Which strain along [1-100] under uniaxial stress gives TiS2 (CdI2 type) a mean nearest-neighbour distance of 2.3717 Å, allowing 0.0010 Å? The answer comes from calculations with LDA, run in CP2K. Runs can only be done at -2.4, -1.2, 0, +1.2 and +2.4 %. Nothing in between is available.

Starting at +2.4 %, the calculation returns 2.3828 Å.
So far the result is too high. It is known that stretching a crystal usually moves its atoms apart. This points to 0 % as the next setting, and it gives 2.3818 Å.
The value moved toward the target without reaching it. Going further, to -2.4 %, gives 2.3630 Å.
From a linear estimate through the last two points, the target lies near -1.3 %. The closest available setting, -1.2 %, yields 2.3722 Å.
That is close enough to the target of 2.3717 Å, so the search stops here after four runs.